**A search among crystals of space group Cm for a chosen maximum zone-centre phonon frequency without LO shift**

The question was which of 12 crystals of space group Cm has a maximum zone-centre phonon frequency without LO shift of 606 cm⁻¹, within 20 cm⁻¹. The maximum zone-centre phonon frequency without LO shift had to be calculated with MACE-MPA-0 in MACE for one candidate at a time. Each candidate's mean atomic mass, known in advance, is given below:

| candidate | mean atomic mass (u) |
|---|---|
| Al3InSe6 | 67.0 |
| ScBSb2 | 74.8 |
| Ge2Bi2Se5 | 106.5 |
| TiNb2MoC2 | 58.9 |
| Zn3Sn2Se4S | 78.2 |
| Ca2ZnCdO4 | 40.2 |
| Sc2TiGeO7 | 29.3 |
| AlGa4SbAs4 | 72.7 |
| TaNb3As2P2 | 83.9 |
| Zr4Hf2C3N3 | 66.7 |
| Al3Cu4AgPt2 | 83.3 |
| Ga5BP3N3 | 41.2 |

To choose the next candidate, I relied on earlier results for crystals of space group Cm: those with a higher mean atomic mass mostly show a lower maximum zone-centre phonon frequency without LO shift.

The search began with Zn3Sn2Se4S, which gave 267 cm⁻¹. That is too low, so I took a crystal with a lower mean atomic mass next: Ga5BP3N3, with a mean atomic mass of 41.2 u. It gave 645 cm⁻¹. Since this exceeds the target, I turned to a crystal with a higher mean atomic mass, namely Zr4Hf2C3N3 (66.7 u), and obtained 610 cm⁻¹. The search can stop here, as this crystal matches the target value, 606 cm⁻¹.